**Finding the biaxial strain in the (100) plane at which Ba2TiSi2O8 (P4bm) reaches a target volume per atom**

Here is how I found the biaxial strain in the (100) plane at which Ba2TiSi2O8 (P4bm) has a volume per atom of 14.55 Å³, to within 0.02 Å³. All runs were done with PET-MAD-S 1.6 in UPET. I should add that I can only run the calculations at -2.25, -1.5, -0.75 and 0 % and at nothing in between.

The first run, at 0 %, gave 14.70 Å³.

The value so far was too high, and since stretching a crystal usually gives it more volume, the next setting had to lie on the side that corrects this. I chose −1.5 %, which gave 14.43 Å³.

From a linear estimate based on the last two runs, the target should lie near −0.83 %, so I went to the nearest available setting, −0.75 %, and got 14.56 Å³.

This run, at −0.75 %, gave 14.56 Å³, which is close enough to 14.55 Å³, and so three runs were enough.